Which of 14 crystals of two elements has an electronic permittivity of 4.0, within 0.3? I worked through them one at a time with PBE calculations in VASP 6.6.1. I took the crystal structures from an earlier relaxation with PBEsol and did not relax them again.

From earlier calculations I already had the minimum direct gap of each candidate:

<table>
<tr><th>candidate</th><th>structure</th><th>minimum direct gap (eV)</th></tr>
<tr><td>CaI2</td><td>Pnnm</td><td>3.4</td></tr>
<tr><td>Si3N4</td><td>I-43d</td><td>4.3</td></tr>
<tr><td>BN</td><td>wurtzite</td><td>8.3</td></tr>
<tr><td>Ge3N4</td><td>I-43d</td><td>1.9</td></tr>
<tr><td>Si3N4</td><td>P6_3/m</td><td>4.5</td></tr>
<tr><td>MgTe</td><td>wurtzite</td><td>2.5</td></tr>
<tr><td>BP</td><td>zinc blende</td><td>3.4</td></tr>
<tr><td>CdF2</td><td>P3_121</td><td>2.3</td></tr>
<tr><td>CsBr</td><td>CsCl type</td><td>4.7</td></tr>
<tr><td>GaN</td><td>wurtzite</td><td>1.9</td></tr>
<tr><td>AlSb</td><td>zinc blende</td><td>1.5</td></tr>
<tr><td>AlN</td><td>wurtzite</td><td>4.2</td></tr>
<tr><td>CaF2</td><td>fluorite</td><td>7.7</td></tr>
<tr><td>BeF2</td><td>P3_121</td><td>8.6</td></tr>
</table>

Among crystals of two elements, a larger minimum direct gap has mostly gone with a lower electronic permittivity in earlier results. I relied on that when picking candidates.

I started with CsBr, which gives 3.1. The value is too low, so AlN is tried next for its smaller minimum direct gap of 4.2 eV. It gives 4.5. The straight line through the last two points hits the target around a minimum direct gap of 4.4 eV. Si3N4 (P6_3/m) is closest among the rest, with 4.5 eV, and gives 4.2. So this is the crystal I was looking for.